Exercise: search 10 sheets that contain sulfur for an electron affinity of 3.894 eV. The tolerance is 0.070 eV. We calculate one candidate at a time with r2SCAN+D3(BJ) in GPAW. The geometries used here come from an earlier relaxation with PBE+D3(BJ).

Earlier calculations give the band gap of each candidate. The table below lists these values.

| candidate | form | band gap (eV) |
|---|---|---|
| GaS | turned 180°, S over Ga | 2.392 |
| InS | parallel, S over In | 1.769 |
| SnS2 | single layer | 1.902 |
| GeSnS4 | 2 layers | 1.106 |
| Al2SeS | 2 layers | 2.068 |
| In2S3 | single layer | 1.401 |
| CaBiS2F | single layer | 0.962 |
| Sb2S3 | 2 layers | 0.642 |
| GeSnSe2S2 | single layer | 0.469 |
| As2S3 | single layer | 2.429 |

Earlier results for sheets that contain sulfur show a trend. Those with a larger band gap mostly have a smaller electron affinity. We use this to guide the choice.

A first calculation for As2S3 yields an electron affinity of 3.437 eV.

The last result lies below the target. We pick Al2SeS, since its band gap of 2.068 eV is smaller. Its result is 4.019 eV.

This is too high. So we choose a crystal with a larger band gap: GaS, with 2.392 eV. It gives 3.870 eV.

This is within the tolerance. So this crystal is the one we were looking for.